## Progress on finding the biaxial strain in the (0001) plane that gives V2CO (R-3m) the wanted Fermi velocity

For V2CO (R-3m) we set out to find the biaxial strain in the (0001) plane at which its Fermi velocity reaches 4.0 ×10⁵ m/s, within 0.1 ×10⁵ m/s, by calculation with PBEsol in GPAW. Only the settings -1, 0, +1 and +2 % were available for runs, and no values between them have been computed.

The first run, at 0 %, gave 4.2 ×10⁵ m/s. The result lay too high. To learn which way to move, we ran a second calculation at -1 %, giving 4.3 ×10⁵ m/s. Following a straight line through the previous two results, we expected to meet the target at about +2.0 %. The closest available setting, +2 %, gave 3.8 ×10⁵ m/s. From a linear estimate based on the last two runs we expected the target at about +0.8 %, so we ran at +1 %, the closest setting available, and obtained 4.0 ×10⁵ m/s. That is close enough to the target of 4.0 ×10⁵ m/s, and no further runs were needed.

The table below lists all runs described so far, in the order in which they were made.

```
strain (%)  mean Fermi velocity (×10⁵ m/s)
0                                      4.2
-1                                     4.3
2                                      3.8
1                                      4.0
```